Finding the pressure for a set density in Ba2LaTaO6 (Pmm2)

Here, PBEsol calculations in SIESTA 5.4.2 locate the pressure that gives Ba2LaTaO6 (Pmm2) a density of 6.677 g/cm³ to within 0.040 g/cm³. Only the settings 0, 2, 4 and 8 GPa are available for this search.

At 8 GPa, the first calculation gives 7.247 g/cm³. The value so far is too high. Since pressure raises the density, the search moves to 2 GPa, which gives 6.685 g/cm³. This lies within the tolerance, so the search stops here.